Biaxial strain in the (001) plane as a handle on the mean nearest-neighbour distance of Cu3Ag3Sn2 (Pm)

In this exercise, the biaxial strain in the (001) plane is varied until the mean nearest-neighbour distance of Cu3Ag3Sn2 (Pm) lies within 0.002 Å of 2.695 Å. The mean nearest-neighbour distance is calculated with PBEsol in VASP 6.6.1. You may choose from -3, -2, -1 and 0 %, and no other settings are possible.

A first calculation at 0 % yields 2.725 Å. So far the result is too high, and it is known that stretching a crystal usually moves its atoms apart. The search therefore continues with −1 % and obtains 2.714 Å.

A straight line through the last two runs reaches the target at about −2.7 %. The nearest available setting is −3 %, which gives 2.694 Å. That is close enough to 2.695 Å to lie within the tolerance, so the search stops after three runs.